Of 9 films with (11-20) faces that contain tungsten, one is sought whose work function is 4.801 eV, within 0.020 eV. Runs use PBEsol in Quantum ESPRESSO 7.5, one candidate after another. The mean nearest-neighbour distance of every candidate is already known from earlier calculations. The values are these.

| candidate | crystal structure | film | mean nearest-neighbour distance (Å) |
|---|---|---|---|
| WMo3N4(11-20) | P-6m2 | 5.7 Å | 2.0646 |
| WN(11-20) | WC type | 7.1 Å | 2.1223 |
| HfWN2(11-20) | P-6m2 | 8.8 Å | 2.1122 |
| WP(11-20) | – | 10 Å, P at the surface | 2.4205 |
| TiW2(11-20) | CdI2 type | 6.7 Å | 2.6541 |
| W2MoN3(11-20) | P-6m2 | 8.5 Å | 2.1035 |
| ZrWN2(11-20) | P-6m2 | 5.5 Å | 2.0970 |
| W3P2N(11-20) | – | 10 Å, N at the surface | 2.2709 |
| W3P2C(11-20) | – | 10 Å, C at the surface | 2.2754 |

In earlier results for films with (11-20) faces that contain tungsten, the work function was mostly larger where the mean nearest-neighbour distance was larger. This rule, limited to films with (11-20) faces that contain tungsten, informs the selection.

First candidate: WMo3N4(11-20). It gives 4.349 eV.

The result falls short. Choosing a larger mean nearest-neighbour distance leads to W3P2N(11-20) (2.2709 Å), which gives 4.303 eV.

For W3P2N(11-20), the result moved away from the target rather than towards it. Mean nearest-neighbour distance is therefore not the whole story. The search continues. Since the value is too low, WP(11-20) is chosen for its larger mean nearest-neighbour distance of 2.4205 Å. Its result is 4.797 eV.

This crystal is the one sought. The search is complete after three runs.